At which biaxial strain in the (001) plane does the band gap of KNbO3 (cubic perovskite) reach 1.529 eV, within 0.008 eV? This is answered by calculations with PBE in Quantum ESPRESSO 7.5. The setting can take only the values 0, +1, +2 and +3 %, and each run uses one of these.

At +3 %, the starting point, the result is 1.373 eV. Since the first run sat at the end of the available range and fell short of the target, the remaining candidates all lie on one side. +1 % is taken next and yields 1.480 eV. A straight line through the last two points puts the target near +0.1 %. We run at 0 %, the nearest available setting, and obtain 1.534 eV. Since this value is within the tolerance, no further run is needed. In total, the search took three runs.